We want the biaxial strain in the (0001) plane at which LiTaO3 (R-3c) has a volume per atom of 11.291 Å³, with a tolerance of 0.030 Å³. Each run is a PBEsol calculation in VASP 6.6.1. Only the following settings can be used in a run: 0, +1.5, +3 and +4.5 %.

We start at 0 %. The result is 10.633 Å³. The next run uses +3 % and gives 11.050 Å³. This choice follows from two facts: the value so far is too low, and stretching a crystal usually gives it more volume. The linear estimate from the last two runs is about +4.7 %. At +4.5 %, the nearest available setting, the result is 11.274 Å³. This lies within the tolerance around the target, and the search is complete after three runs.